Searching crystals with the rock-salt structure for a target maximum zone-centre phonon frequency without LO shift

Which of 8 crystals with the rock-salt structure had a maximum zone-centre phonon frequency without LO shift of 263.01 cm⁻¹, within 10.00 cm⁻¹? To find out, we calculated the maximum zone-centre phonon frequency without LO shift of one candidate at a time, using SevenNet-l3i5 in SevenNet.

The bulk modulus of each candidate was already known from earlier calculations. We listed these values in the table below.

\begin{tabular}{lr}
\hline
candidate & bulk modulus (GPa) \\
\hline
ScN & 199.4 \\
TiC & 226.6 \\
ZrSi & 132.1 \\
LaS & 83.4 \\
PbSe & 45.9 \\
LaSe & 75.2 \\
GaN & 209.3 \\
LaTe & 52.8 \\
\hline
\end{tabular}

From earlier results we knew that, for crystals with the rock-salt structure, the maximum zone-centre phonon frequency without LO shift mostly rose with the bulk modulus. So when we needed a higher maximum zone-centre phonon frequency without LO shift, we looked at candidates with a higher bulk modulus.

We started with LaSe. Its maximum zone-centre phonon frequency without LO shift was 169.86 cm⁻¹.

Since the value was too low, the next candidate needed a higher bulk modulus. We took ZrSi (132.1 GPa), which gave 359.14 cm⁻¹.

A straight line through the last two results gave about 103.2 GPa for the bulk modulus we needed. The closest candidate still available was LaS, at 83.4 GPa, and it gave 244.60 cm⁻¹.

The results and the rule behind the search told us that the wanted crystal should have a bulk modulus between 83.4 GPa and 132.1 GPa. Since no candidate we had not yet tried lay in that range, we stopped there. Of the crystals we computed, LaS came closest, with a value of 244.60 cm⁻¹.